### Solving for share of Au replaced by In: the density of Au (bcc)

Which share of Au replaced by In yields a density of 7.5 g/cm³ (within 0.6 g/cm³) for Au (bcc)? We answer with PET-OMAD-S calculations in UPET 0.3.1. The set of possible settings consists of 0, 25, 50, 75 and 100 % and nothing in between.

The search begins at 75 %, which gives 9.9 g/cm³.
This exceeds the target, and one point cannot tell the direction. A second run at 50 % gives 12.9 g/cm³.
The linear estimate from the last two runs points to about 95 %. We run at 100 %, the closest available setting, and obtain 7.4 g/cm³.
The result meets the target 7.5 g/cm³ within the tolerance, and we stop here after three runs.